# Setting the mean nearest-neighbour distance of Mn2NiCu (R3m) through the shear strain between [0001] and [11-20]

For Mn2NiCu (R3m), a mean nearest-neighbour distance of 2.410 Å is wanted, within 0.001 Å. The shear strain between [0001] and [11-20] that gives it is found from r2SCAN calculations in VASP. Only the settings 0, +1.2, +2.4 and +3.6 % are available for runs.

The search is started at +2.4 %. The result is 2.404 Å. The value is too low. Which way to go cannot be told from one run. A second run at +3.6 % gives 2.398 Å. By a linear estimate, about +1.2 % is needed. This is rounded to +1.2 %. There, 2.408 Å is obtained. The target is approached but not reached. A run further on, at 0 %, gives 2.410 Å. This lies within the tolerance of the target. The search is finished after four runs.